Finding the pressure that gives PrO2 (fluorite) a target density of states near the Fermi level

For PrO2 (fluorite), I want the pressure that puts the density of states near the Fermi level at 2.743 states/eV per atom, within 0.004 states/eV per atom. The runs use LDA in PySCF. The geometries used here had been relaxed with PBEsol in advance. My calculations cover 0, 4, 8 and 12 GPa and nothing else.

At 4 GPa, the first result is 2.796 states/eV per atom.

This is above the target, and one run does not show which way to move. A second run at 12 GPa gives 2.742 states/eV per atom.

That is close enough to the target of 2.743 states/eV per atom, and the search ends here.

An interpolation between runs puts exactly 2.743 states/eV per atom at about 11.85 GPa.